It was to be found at which biaxial strain in the (001) plane the mean nearest-neighbour distance of Pt2Ir (Immm) comes to 2.704 Å, within 0.003 Å. For this, calculations were run with PBE in Quantum ESPRESSO. The settings at which runs are possible are limited to 0, +1, +2 and +3 %.

A first run was made at 0 % and gave 2.755 Å. Since the first run already used an extreme setting and its value came out too high, the search could only continue in one direction. The next run was made at +1 %, which gave 2.739 Å. A straight line through the last two runs reaches the target at about +3.2 %. The nearest available setting, +3 %, was run next and gave 2.704 Å. With this result the target of 2.704 Å is reached within the tolerance, and the search was ended after three runs.